Selection by volume per atom within a set of crystals of space group P-4m2

Among 16 crystals of space group P-4m2, which one has a volume per atom of 17.938 Å³? The tolerance is 0.900 Å³. Candidates are calculated one after another with PBEsol in the unnamed code. The known mean atomic mass of each candidate is given in the following table.

| candidate | mean atomic mass (u) |
|---|---|
| AlGa7Bi8 | 136.68 |
| GaAlP2 | 39.66 |
| ZrGeO4 | 37.98 |
| Cd4Te3Se | 113.93 |
| Sr2CdSe2F2 | 69.08 |
| Hf2CuAuSi4 | 91.23 |
| GaIn3Sb2As2 | 100.94 |
| ZrTiO4 | 33.85 |
| Si3GeO8 | 23.74 |
| NiCuO2 | 38.56 |
| Co3Ni3Cu2 | 60.00 |
| Ni2BiBr | 101.57 |
| AlGaIn2As4 | 78.25 |
| FeNi3PtIr3 | 125.46 |
| TaAl2W5 | 144.26 |
| La2I2NCl | 96.85 |

The choice of candidates follows a trend seen in earlier results for crystals of space group P-4m2. In these, a higher mean atomic mass usually comes with a larger volume per atom.

Candidate one is Cd4Te3Se. Its calculated volume per atom is 32.571 Å³. The result exceeds the target. So we choose GaAlP2, whose mean atomic mass is lower at 39.66 u. Its result is 20.299 Å³. The target is estimated at a mean atomic mass of about 25.37 u by a straight line through the last two points, and Si3GeO8, with 23.74 u, is the closest remaining choice. It gives 17.976 Å³. This is the crystal that was looked for. No further candidates need to be checked.